### Matching a target density within crystals of space group P-4m2

To find which of 13 crystals of space group P-4m2 has a density of 7.603 g/cm³ within 0.100 g/cm³, candidates are calculated one at a time with Stillinger-Weber in LAMMPS. The candidates and their known mean atomic mass are as follows:

| candidate | mean atomic mass (u) |
|---|---|
| Zn6Te4SeS | 84.48 |
| Cd4TeS3 | 84.18 |
| ZnCd2HgSe4 | 100.83 |
| Zn3CdTe4 | 102.37 |
| Zn2TeS | 72.60 |
| ZnHg3Te4 | 147.19 |
| Hg2TeSe | 151.94 |
| Zn4Se3S | 66.31 |
| ZnCdTeSe | 96.09 |
| HgZnTe2 | 130.29 |
| Zn6SeS5 | 52.63 |
| Zn3CdSe4 | 78.05 |
| Hg4Te3Se | 158.02 |

In earlier results for crystals of space group P-4m2, mean atomic mass and density have mostly risen together, a higher mean atomic mass going with a higher density. This helps decide which candidate to try.

The calculation for Zn3CdSe4, the first candidate, gives 5.415 g/cm³. Since the value is too low, the search turns to a higher mean atomic mass, choosing HgZnTe2 (130.29 u). It gives 6.997 g/cm³. By a linear estimate from the last two results, the target lies near a mean atomic mass of 150.30 u. The closest remaining candidate is Hg2TeSe (151.94 u), which gives 8.181 g/cm³. Joining the last two results with a straight line points to a mean atomic mass of roughly 141.37 u. Of those left, ZnHg3Te4, at 147.19 u, is nearest. It gives 7.575 g/cm³. That matches the target of 7.603 g/cm³, and the search stops with this crystal.